Which of 12 point defects in crystals that contain sulfur has a change in volume per atom of −5.14 %, within 0.20 %? We calculate the change in volume per atom for one candidate at a time, with r2SCAN+D3(BJ) in VASP. The table below shows the distance to the site's neighbours for each candidate, taken from earlier calculations.

| candidate | crystal structure | defect | mean distance to neighbours (Å) |
|---|---|---|---|
| ZrPtSe2S2 | P3m1 | Cl-doped, cell of 24 atoms | 2.67 |
| W4SeS7 | P3m1 | Cl-doped, cell of 36 atoms | 2.54 |
| PtSnSe2S2 | P3m1 | P-doped, cell of 36 atoms | 2.32 |
| NbS2 | CdI2 type | 12.5% Se | 2.60 |
| ZrHf3Se3S5 | Cm | V-doped, cell of 24 atoms | 2.49 |
| As2S3 | C2/m | 25% Sn | 2.60 |
| Mo2TeSeS2 | P3m1 | P-doped, cell of 24 atoms | 2.44 |
| NbWSe3S | P3m1 | 8.33% Bi | 2.91 |
| ZrSeS | P6_3mc | P-doped, cell of 24 atoms | 2.49 |
| ZrHfSn2Se4S4 | C2/m | 25% N | 2.10 |
| NbMoSe2S2 | P3m1 | I-doped, cell of 24 atoms | 2.82 |
| TaMoSe2S2 | P-6m2 | Nb-doped, cell of 24 atoms | 2.47 |

Earlier data on point defects in crystals that contain sulfur show a trend. Those with a larger distance to the site's neighbours mostly also have a larger change in volume per atom. We let this trend guide the search.

The first candidate is P-doped PtSnSe2S2. Its change in volume per atom comes out as −1.00 %.

This is too high. So we pick a crystal with a smaller distance to the site's neighbours: ZrHfSn2Se4S4 with 25% N, with 2.10 Å. It gives −5.15 %.

This is within the tolerance of the target, and the search stops after two runs.